For BaTiO3 (R3m), the biaxial strain in the (0001) plane is varied until the volume per atom is within 0.1 Å³ of 13.6 Å³. The runs use PBE in VASP. Results can be obtained for 0, +1, +2 and +3 %, and for no setting in between or beyond.

Starting at +3 %, the result is 14.3 Å³. The value so far is too high. Since stretching a crystal usually gives it more volume, the next setting is +1 %, which gives 13.8 Å³. The last two runs define a straight line that meets the target at about +0.2 %. Running at the nearest available setting, 0 %, gives 13.5 Å³. With this result the target of 13.6 Å³ is met within the tolerance, after three runs in total.